At which strain along [001] under uniaxial stress does the mean nearest-neighbour distance of Rh (fcc) come to 2.6785 Å, within 0.0010 Å? This is answered with r2SCAN in the unnamed plane-wave code. The available runs are limited to -3, -2, -1 and 0 %.

The search starts at -2 %. This gives 2.6693 Å. The result so far is too low. Since stretching a crystal usually moves its atoms apart, the next setting is 0 %. It gives 2.6872 Å. A straight line through the last two points crosses the target at about -1.0 %. The run at -1 %, the nearest setting, gives 2.6781 Å. This meets the target of 2.6785 Å within the tolerance. The search is complete.